Which of 14 crystals of space group I-4 has an effective electron mass of 0.67 mₑ, within 0.03 mₑ? To find out, I calculated the effective electron mass of the candidates one at a time with PBEsol in VASP.

As a starting point, here are the minimum direct gaps of the candidates from earlier calculations.

```
candidate	minimum direct gap (eV)
ZnAlGaS4	2.8
ZnIn2Se4	0.9
BPO4	7.5
Li3AgH8N4	2.1
Ga2HgTe4	0.7
BPSe4	1.5
SrCaGaSbO6	1.9
GaInHgTe4	0.6
BeTeO4	2.9
SrCdSn2P4	0.3
NaLaAu4O8	1.6
VAlS4	1.0
AlGaCdSe4	1.8
ZnIn2Te4	0.8
```

In earlier results for crystals of space group I-4, the minimum direct gaps and effective electron masses mostly rise together, a larger minimum direct gap going with a larger effective electron mass. I used this when choosing among the candidates.

1. Starting with SrCaGaSbO6, I obtained an effective electron mass of 0.33 mₑ.
2. This value is too low. A larger minimum direct gap was called for, so I chose BeTeO4, at 2.9 eV, which gave 0.66 mₑ.

This is the crystal sought. The search took two runs in total.